## Finding a crystal with a wanted formation energy among crystals of space group Imm2 that contain nitrogen

The question here is which of 14 crystals of space group Imm2 that contain nitrogen has a formation energy of −0.525 eV/atom, within 0.060 eV/atom. We calculate the formation energy one candidate at a time, with PBEsol in Quantum ESPRESSO 7.5.

From earlier calculations, the volume per atom of every candidate is already known:

| candidate | volume per atom (Å³) |
|---|---|
| Ti2MoCN2 | 9.64 |
| Zr8Te3SeN8 | 15.98 |
| Ti2NbCN2 | 9.91 |
| HfNbMoN3 | 10.71 |
| ZrNbVN3 | 10.35 |
| Al4GaP4N | 18.14 |
| Zr2VCN2 | 11.05 |
| WMoN2 | 9.98 |
| Al2GaP2N | 16.70 |
| In3AsN2 | 18.83 |
| Al2Ga3Sb3N2 | 20.05 |
| ZrHf2TiWN5 | 10.75 |
| Ti3MoN2 | 12.17 |
| Ga2InSbN2 | 16.86 |

The search draws on a trend seen in earlier results for crystals of space group Imm2 that contain nitrogen: a larger volume per atom mostly comes with a higher formation energy.

To begin, we calculate ZrNbVN3 and obtain −1.406 eV/atom. The result is below the target. Next is Zr8Te3SeN8, whose volume per atom is larger at 15.98 Å³, and it comes out at −1.611 eV/atom. With Zr8Te3SeN8, the result moved away from the target. The volume per atom is a useful guide here, but not a complete one. Since we fell short, the next choice is Al2Ga3Sb3N2, with a larger volume per atom of 20.05 Å³. Its result is −0.107 eV/atom. Going by a straight line through the last two points, the target should sit at a volume per atom of about 18.92 Å³. The best match still available is In3AsN2, with 18.83 Å³. Its result is 0.025 eV/atom. For In3AsN2, the value went the wrong way despite the rule of thumb. The volume per atom does not tell the whole story. We need to come down, so we try Al2GaP2N, whose volume per atom of 16.70 Å³ is smaller. The calculation gives −0.501 eV/atom. The result lies within the tolerance, which makes this crystal the answer.